### AlIn2P3 (P3m1): finding the right biaxial strain in the (11-20) plane for a target density

Here's the question. At what biaxial strain in the (11-20) plane does the density of AlIn2P3 (P3m1) reach 3.91 g/cm³, within 0.01 g/cm³? We answer it with PET-OMat-S calculations in UPET. The choices are -1, 0, +1 and +2 %. Those are the only settings we can run.

Let's begin at 0 %. We get 3.96 g/cm³. So far the value is too high. We know that stretching a crystal usually lowers its density. So the next setting is +2 %. It gives 3.85 g/cm³. The straight line through the last two results reaches the target near +0.9 %. So next is +1 %, the closest we have. That gives 3.90 g/cm³. That is within the tolerance. We stop here.

The table below lists every run so far, in order.

```
strain (%)  density (g/cm³)
0                      3.96
2                      3.85
1                      3.90
```